The goal here is to find, among 10 crystals with the Heusler structure that contain gold, a crystal with a density of 8.244 g/cm³, within 0.200 g/cm³. Each candidate is calculated separately with PBE in VASP 6.6.1.

The table below lists the mean atomic mass of each candidate, which is already known.

```
candidate	mean atomic mass (u)
Cd2AgAu	132.4
Li2AgAu	79.7
Ga2AuPd	110.7
InAuPd2	131.2
Mg2AgAu	88.4
MnAlAu2	119.0
AgAuHg2	176.5
Y2CuAu	109.6
Zn2AuPd	108.5
LuInAu2	170.9
```

Earlier results for crystals with the Heusler structure that contain gold show that those with a higher mean atomic mass mostly have a higher density. We use this to guide the choice of the next candidate.

The first candidate is InAuPd2, with a density of 12.673 g/cm³. Since the result is above the target, we look for a lower mean atomic mass. Mg2AgAu, at 88.4 u, gives 8.089 g/cm³. This result meets the tolerance, so this crystal is the one we wanted.